For TaRhTe4 (single layer), the share of Te replaced by S is sought at which the lattice parameter b equals 11.35 Å within a tolerance of 0.06 Å. The lattice parameter b is calculated with PET-MAD-S 1.6 using UPET 0.3.1. Calculations are available only at 0, 25, 50, 87.5 and 100 %.

The first run, at 25 %, gives 12.38 Å. Since the result exceeds the target and the direction of the dependence is not yet known, a further run follows at 87.5 %. The result there is 11.58 Å. The result approached the target without reaching it, so the search continues in the same direction. At 100 % the value is 11.37 Å. The value is thus close enough to the target of 11.35 Å, and the search concludes.